Calculations at the r2SCAN level with the unnamed code were used to find the share of N replaced by O for which the lattice parameter a of Ge3N4 (P6_3/m) equals 8.0447 Å to within 0.0030 Å. No runs are possible at settings other than 0, 3.12, 6.25 and 12.5 %.

The first calculation, performed at 12.5 %, yielded 8.1076 Å.

The first run sat at the edge of the available settings and exceeded the target. The search therefore moved inward to 3.12 %, where the result was 8.0617 Å.

As the target had not yet been reached, the setting was moved further to 0 %, where 8.0436 Å was obtained.

This is within the tolerance, and the search was therefore ended.

Interpolation between the runs places a value of exactly 8.0447 Å at about 0.19 %.